# Density of MnInNi2 (Heusler) against share of Mn replaced by Re, aiming for a target value

For MnInNi2 (Heusler), at which share of Mn replaced by Re does the density come to 9.40 g/cm³ within 0.20 g/cm³? This is settled by PBE calculations in VASP 6.6.1. We can run at 0, 25, 50, 75 and 100 % and at no other settings.

Starting at 100 %, the result is 12.28 g/cm³. Value too high on the first run, at the limit of the range. With only one side left to try, 50 % is the obvious next step. It returns 10.36 g/cm³. The last two runs, joined by a straight line, point to roughly 25 %. Running at 25 %, the nearest available, gives 9.49 g/cm³. Inside the tolerance, so no further runs are needed. Three runs in all.